### Tuning the lattice parameter a of Au (fcc) by pressure

The aim is to find the pressure at which the lattice parameter a of Au (fcc) reaches 4.0685 Å, within 0.0020 Å. Calculations with PBEsol in Quantum ESPRESSO 7.5 are used to answer this. Runs can be carried out at 0, 1.5, 3, 4.5 and 6 GPa, and at no other settings.

At 0 GPa, the initial calculation yields 4.0796 Å.

Given that pressure usually shortens the lattice parameters, and that the present value is too high, the setting 1.5 GPa follows. Its result is 4.0685 Å. That value is acceptable, and the search is complete.